## Strain along [010] under uniaxial stress needed for the target mean nearest-neighbour distance of Ga5As3P2 (Imm2)

The task is to find the strain along [010] under uniaxial stress giving Ga5As3P2 (Imm2) a mean nearest-neighbour distance of 2.3925 Å, to within 0.0008 Å. Runs are done with PET-OMAD-S in UPET. The available settings are limited to -2, -1, 0, +1 and +2 %.

The first run, at 0 %, gives 2.3842 Å. The value so far is too low. Since stretching a crystal usually moves its atoms apart, the next run used +1 %, which gave 2.3881 Å. The last two runs, joined by a straight line, point to about +2.1 %. The nearest setting available is +2 %, which gives 2.3922 Å. The result meets the target of 2.3925 Å within tolerance, and the search is complete.